The strain along [111] under uniaxial stress is varied until the volume per atom of CeO2 (fluorite), calculated with SevenNet-0 in SevenNet, lies within 0.007 Å³ of 13.569 Å³. The choice is limited to -2, -1, 0, +1 and +2 %, since runs are possible only there.

The first run, at -2 %, gives 13.542 Å³.

-1 % comes next and gives 13.571 Å³. It was chosen because the value so far is too low and stretching a crystal usually gives it more volume. The search therefore ends, since the result is within the tolerance.